Using PET-OMat-S in UPET, the biaxial strain in the (100) plane was adjusted from run to run to bring the density of TbGa5Co (P4/mmm) to 7.280 g/cm³, within 0.020 g/cm³. The available settings are limited to 0, +1.2, +2.4 and +3.6 %.

A first calculation at 0 % returns 7.672 g/cm³. The value so far is too high. Since stretching a crystal usually lowers its density, the next run used +1.2 %, which gave 7.537 g/cm³. A straight line through the last two runs reaches the target at about +3.5 %. The nearest available setting is +3.6 %, which gives 7.284 g/cm³. As this is close enough to the target of 7.280 g/cm³, no further runs were needed.

For reference, the runs are summarised below in the order in which they were performed.

```
strain (%)  density (g/cm³)
0                     7.672
1.2                   7.537
3.6                   7.284
```